The maximum zone-centre phonon frequency without LO shift of AlGaSbAs (P3m1) should come to 318.32 cm⁻¹, within 1.00 cm⁻¹. The biaxial strain in the (0001) plane that achieves this is sought with PBE in VASP 6.6.1. Runs are possible only at -1.6, -0.8, 0, +0.8 and +1.6 %.

Run one: 0 %, giving 310.79 cm⁻¹.
That is too low. One run cannot show which way to go, so a second one follows at +0.8 %. It gives 304.48 cm⁻¹.
From the last two runs, a linear estimate gives roughly -0.95 %. -0.8 % is the nearest setting on offer, and it yields 318.18 cm⁻¹.
That is within the tolerance of the target, so the search ends.